I search for the biaxial strain in the (010) plane at which the density of TiTaSiGe (Pmmm) comes to 8.687 g/cm³, accepting a deviation of 0.020 g/cm³. Each run is a PBE calculation in VASP 6.6.1. The settings available to me are -3, -2, -1 and 0 %, and nothing in between.

At 0 % I obtain 8.578 g/cm³. The result is too low. I know that stretching a crystal usually lowers its density, so the next setting is −2 %. It gives 8.811 g/cm³. A linear estimate from the last two runs puts the target at about −0.9 %. I use the nearest setting, −1 %, and obtain 8.691 g/cm³. This is within the tolerance, so the search ends here after three runs.